Objective: the share of Ga replaced by In at which AlGa3O6 (R3) has a transverse speed of sound of 3.87 km/s, to within 0.04 km/s. Method: SevenNet-0 as implemented in SevenNet. Calculations are available only at the following settings: 0, 33.3, 66.7 and 100 %.

An initial run at 66.7 % gives 3.27 km/s. Too low. To determine the trend, a second run is made at 100 %, yielding 3.15 km/s. The step went the wrong way. A run on the opposite side, at 33.3 %, gives 3.55 km/s. The step went the right way but fell short. A run further on, at 0 %, yields 3.88 km/s. As this is within tolerance of the target value, no further runs are needed. Interpolating between the calculated points, 3.87 km/s is reached at about 1.0 %.